Dependence of the in-plane stress of NaCNO (R3m) on biaxial strain in the (0001) plane

This section determines the biaxial strain in the (0001) plane for which the in-plane stress of NaCNO (R3m) is -0.322 GPa within 0.060 GPa. All runs use PBEsol in SIESTA 5.4.2. Runs are available at -1.5, -0.75, +0.75 and +1.5 % and at no intermediate or further settings.

The run at +0.75 % is the first and gives 0.283 GPa. So far the result is too high. From physics, more stretching needs more tensile stress. Accordingly, -1.5 % was run next, and it gave -0.598 GPa. From the last two runs, a linear estimate gives roughly -0.80 %. The next run is therefore at -0.75 %, the nearest possible setting, and gives -0.284 GPa. This is within the tolerance, so the search ends after three runs.